**Tuning the mean nearest-neighbour distance of ZnCN2 (I-42d) by adjusting the share of N replaced by P**

Our target is a mean nearest-neighbour distance of 1.41 Å for ZnCN2 (I-42d), within 0.01 Å, and the setting to vary is the share of N replaced by P. Each run is a PET-OMAD-S calculation in UPET. Any answer has to come from a short list, since runs are available at 0, 12.5, 50 and 75 % and nowhere in between.

At 12.5 %, the starting point, the result is 1.44 Å. Too high, then. Since one result says nothing about the direction of change, a further run follows at 50 %, producing 1.53 Å.

On a straight line through the last two points, the target falls at about 0 %. The closest setting we can use is 0 %, and it yields 1.41 Å. The result is within the tolerance, so the search finishes after three runs.